Search over pressure for a chosen lattice parameter c of ZnSnO2 (Pm)

For ZnSnO2 (Pm) we search for the pressure that gives a lattice parameter c of 10.796 Å within 0.020 Å. Each run is an r2SCAN calculation in GPAW 26.7.0. Runs are possible only at 0, 4, 8 and 16 GPa.

We start at 0 GPa and get 11.010 Å. Our last value was too high, and since pressure usually shortens the lattice parameters, we know where to look next. The run at 8 GPa gives 10.804 Å. This is within the tolerance, and the search is complete after two runs.